# Candidates among crystals of space group I-4m2 with a prescribed maximum zone-centre phonon frequency without LO shift

Here the aim was a maximum zone-centre phonon frequency without LO shift of 462 cm⁻¹, within 20 cm⁻¹, among 14 crystals of space group I-4m2. Each candidate was calculated in turn at the PET-OMAD-S level in UPET.

Below, the candidates are listed together with their mean nearest-neighbour distance, taken from earlier calculations.

| candidate | mean nearest-neighbour distance (Å) |
|---|---|
| Zn2HgSe2S | 2.43 |
| Al5SbAs2P2 | 2.44 |
| Si5Sn | 2.40 |
| Si9C | 2.24 |
| In2BP3 | 2.30 |
| Be2CdS3 | 2.18 |
| Mg5TeSe4 | 2.60 |
| NaLiPdH4 | 1.85 |
| TiTa2NbN4 | 2.16 |
| GaIn2P3 | 2.46 |
| Sc2SnTe4 | 2.88 |
| ZrTa3Si4C8 | 1.96 |
| Al2GaAsN2 | 2.03 |
| TiTa2NbGe4 | 2.58 |

Earlier results for crystals of space group I-4m2 show that those with a larger mean nearest-neighbour distance mostly have a lower maximum zone-centre phonon frequency without LO shift, and this trend guided the choice of candidates.

For Si9C, the first candidate, the calculated maximum zone-centre phonon frequency without LO shift is 579 cm⁻¹.

Next, Si5Sn was chosen for its larger mean nearest-neighbour distance of 2.40 Å, since the previous value was too high. It yields 472 cm⁻¹.

The search among crystals stopped here, with the sought crystal identified after two runs.